So, for IrTe2 (CdI2 type): which biaxial strain in the (11-20) plane brings its density to 10.313 g/cm³, to within 0.020 g/cm³? We'll work it out with r2SCAN+D3(BJ), using VASP. The runs are limited to -1.5, -0.75, 0, +0.75 and +1.5 %, with nothing in between.

We start at -1.5 % and get 10.415 g/cm³.
The value so far is too high, and we know that stretching a crystal usually lowers its density. That points us to -0.75 %, which gives 10.319 g/cm³.
At -0.75 % the result is 10.319 g/cm³, within range of 10.313 g/cm³. We're done after two runs.